To identify, among 13 point defects in crystals that contain molybdenum, a crystal with a change in volume per atom of -0.84 % to within 0.09 %, r2SCAN+D3(BJ) calculations in VASP are carried out for one candidate after another.

The distance to the site's neighbours of every candidate is already known from previous calculations. The values are as follows.

```
candidate,crystal structure,defect,mean distance to neighbours (Å)
MoTeSe,Pm,"Cl-doped, cell of 24 atoms",2.6353
TaMoTeS3,P3m1,"N-doped, cell of 24 atoms",2.0303
NbMoSe2S2,P3m1,"W-doped, cell of 24 atoms",2.4776
WMo3Te8,Pm,"Se-doped, cell of 24 atoms",2.5247
TiMo3Te8,Pm,6.25% Bi,2.9039
Mo4Se5S3,Cm,10% P,2.3946
NbMoSeS3,P3m1,5.56% Cl,2.5078
NbWMo2Se8,P-6m2,"Bi-doped, cell of 36 atoms",2.8607
W3MoTe8,Pmm2,"Bi-doped, cell of 24 atoms",2.8603
NbMoSe3S,P3m1,16.7% Ta,2.5174
WMoS4,Pmma,"P-doped, cell of 24 atoms",2.4070
Mo4SeS7,P3m1,14.3% As,2.6174
Mo4Te5Se3,Pm,10% P,2.4184
```

In earlier results for point defects in crystals that contain molybdenum, the distances to the site's neighbours and changes in volume per atom have mostly risen together, a larger distance to the site's neighbours usually meaning a larger change in volume per atom. The selection follows this pattern. We begin with Mo4Se5S3 with 10% P, which gives -1.54 %. To raise the result, a candidate with a larger distance to the site's neighbours is needed, and Se-doped WMo3Te8 (2.5247 Å) is calculated next, giving -0.79 %. As the value lies within the tolerance of the target, this crystal is the one sought, found after two runs.